Picking out a crystal with the right band gap from crystals of space group R3m

Here we search among 8 crystals of space group R3m for a band gap of 1.902 eV. A result within 0.030 eV counts as a match. We calculate the candidates one after another with HSE03 in VASP. These calculations did not relax the structures themselves. The structures had already been relaxed with PBE. For each candidate, the mean atomic mass is already available. The table below lists it.

```json
[
  {"candidate": "ZnSiN2", "mean atomic mass (u)": 30},
  {"candidate": "LiCuHBr", "mean atomic mass (u)": 38},
  {"candidate": "Al5As4P", "mean atomic mass (u)": 47},
  {"candidate": "Al5As3P2", "mean atomic mass (u)": 42},
  {"candidate": "Sn4SeS7", "mean atomic mass (u)": 65},
  {"candidate": "Mg2Hg3Te4Se", "mean atomic mass (u)": 124},
  {"candidate": "Ga4As3P", "mean atomic mass (u)": 67},
  {"candidate": "Al4AsP3", "mean atomic mass (u)": 34}
]
```

Let us use what is already known about crystals of space group R3m. For these crystals, earlier results show that a higher mean atomic mass mostly comes with a smaller band gap, and this helps us decide which candidate to try. We start with Mg2Hg3Te4Se, whose band gap comes out as 0.000 eV. Since the value is too low, a crystal with a lower mean atomic mass is chosen next. This is Sn4SeS7, with 65 u, and it gives 1.553 eV. From a straight line through the two most recent results, we aim for a mean atomic mass of about 52 u. The nearest candidate left is Al5As4P, at 47 u, and the calculation gives 1.929 eV. We can stop here: this crystal meets the target of 1.902 eV.